Using SIESTA with PBEsol, we search for the biaxial strain in the (001) plane at which KNi2Se2 (I4/mmm) has a volume per atom of 18.63 Å³, to within 0.02 Å³. Runs can be done at -2, -1, 0, +1 and +2 %, but not at any setting in between or beyond.

The search begins at +2 %, with a result of 18.89 Å³. The current result is too high. Given that stretching a crystal usually gives it more volume, the setting +1 % is the sensible next step, and it yields 18.74 Å³.

A straight line through the last two runs reaches the target at about +0.3 %. The nearest available setting is 0 %, which gives 18.64 Å³. That meets the target: at 0 % the result is 18.64 Å³, after three runs in total.

All runs from this study are collected in the following table, from first to last.

```
strain (%)	volume per atom (Å³)
2	18.89
1	18.74
0	18.64
```